Search over pressure for a target maximum atomic spin moment in MnCdFePb (P4mm)

We search for the pressure at which the maximum atomic spin moment of MnCdFePb (P4mm) reaches 3.47 μB within 0.01 μB, computing each run with WC in FLEUR MaX-R8.1. We take the crystal structures as relaxed with PBEsol and do not relax them again. We restrict the calculations to the settings 0, 1.5, 3, 4.5 and 6 GPa, since the setup admits no others.

The first run, at 0 GPa, gives 3.56 μB.

An extreme setting opens the search, and its result exceeds the target. The remaining candidates therefore all lie on one side. The protocol now runs 3 GPa and records 3.47 μB. The run at 3 GPa yields 3.47 μB, which lies within the tolerance. The search ends after two runs.